Calculations with PBEsol in VASP were used to find the biaxial strain in the (001) plane at which W2MoSi6 (C222) has a density of 8.540 g/cm³, within 0.020 g/cm³. Calculations are available only at -2, -1, 0, +1 and +2 %.

We started at -2 % and obtained 9.012 g/cm³.

So far the result is too high. It is known that stretching a crystal usually lowers its density. The search therefore moves to 0 %. There the value is 8.771 g/cm³.

Drawing a straight line through the last two results gives about +1.9 % for the target. The closest setting available, +2 %, gave 8.536 g/cm³.

This lies within the tolerance of the target value. No further runs are needed.